## Tuning the density of TaAlO4 (I4_1md) by biaxial strain in the (001) plane

Runs with PBE in VASP search for the biaxial strain in the (001) plane that brings the density of TaAlO4 (I4_1md) to 6.96 g/cm³, within 0.02 g/cm³. Runs are possible only at -1.5, 0, +1.5 and +3 %.

At 0 %, the first result is 7.10 g/cm³. The value so far is too high. Since stretching a crystal usually lowers its density, the next setting is +3 %. It gives 6.80 g/cm³. From the last two runs, a linear estimate gives roughly +1.4 %. +1.5 % is the nearest setting on offer, and it yields 6.95 g/cm³. Close enough to 6.96 g/cm³. The search stops after three runs.